The mean nearest-neighbour distance of CaSO4 (F-43m) as a function of pressure: locating a target value

The aim here is to find the pressure at which the mean nearest-neighbour distance of CaSO4 (F-43m) comes to 1.590 Å, within 0.001 Å. Each step is a PET-OMat-S calculation run in UPET 0.3.1. Since calculations could be done at 0, 1, 2 and 3 GPa only, the question must be answered among these values.

The first run, at 0 GPa, gives 1.604 Å. With the value too high, the relevant fact is that pressure usually brings the atoms closer together. Accordingly the next run uses 1 GPa, giving 1.597 Å.

The linear estimate from the last two runs is about 2.0 GPa. The nearest setting we can use is 2 GPa, giving 1.591 Å. We have thus reached 1.590 Å within the tolerance, and the search finishes here.